# Finding the share of Fe replaced by Co that gives FeMoB (P-62m) the density I want

Which share of Fe replaced by Co brings the density of FeMoB (P-62m) to 8.99 g/cm³, within 0.01 g/cm³, can be answered with MACE-MPA-0 calculations in MACE 0.3.16, and that is what was done here. Runs are only possible at 0, 33.3, 66.7 and 100 %, so the answer has to come from one of those settings.

Starting at 66.7 %, the calculation yields 8.96 g/cm³. This falls short of the target, but one point alone does not tell the direction, so the next run is at 0 %. It gives 8.78 g/cm³. The direction was wrong, so the search turns around to 100 %, where the result is 8.99 g/cm³. The result is within the tolerance, which ends the search after three runs.